Using the unnamed code with PBEsol, we search for the pressure at which the volume per atom of AlCr2C (P6_3/mmc) equals 10.54 Å³, allowing 0.06 Å³. Runs can be performed at -2, -1, 0, 0.3, 0.7, 1.5, 7.5 and 10 GPa, but not at any intermediate setting.

The first calculation, at 0 GPa, yields 10.78 Å³. Given that pressure lowers the volume per atom, we step from a result that is too high to 0.3 GPa. There we find 10.77 Å³. Fitting a straight line to the last two runs gives about 7.20 GPa. Running at 7.5 GPa, the nearest setting, yields 10.42 Å³. We narrow the range between 0.3 GPa and 7.5 GPa with a run at 1.5 GPa, which gives 10.71 Å³. The target of 10.54 Å³ lies between the results for 1.5 GPa and 7.5 GPa, which are neighbouring settings, but neither is within the tolerance. The closest is 7.5 GPa, with 10.42 Å³. A straight line between the two results reaches the target at about 5.02 GPa.

The table below lists all runs described above, in the order in which they were made.

| pressure (GPa) | volume per atom (Å³) |
|---|---|
| 0 | 10.78 |
| 0.3 | 10.77 |
| 7.5 | 10.42 |
| 1.5 | 10.71 |